# Finding the pressure at which H3SeC4 (P2_1/c) reaches a chosen minimum direct gap

The aim is a minimum direct gap of 3.42 eV for H3SeC4 (P2_1/c), within 0.01 eV, by changing the pressure. Each setting was calculated with B1WC, using VASP 6.6.1. For the crystal structures, a relaxation with another method, HSE06+D3, was done first. Keep in mind that we can only run the calculations at 0, 1, 2, 3 and 4 GPa, so the answer has to be one of those settings.

A first run at 4 GPa gives 3.30 eV. Starting at an extreme setting has a useful consequence here: the value was too low, so every remaining candidate lies on the same side. The next run used 3 GPa and returned 3.37 eV.

A linear estimate from the last two runs suggests 2.3 GPa. I ran the nearest available setting, 2 GPa, and got 3.42 eV. That is within the tolerance, so the search stops here.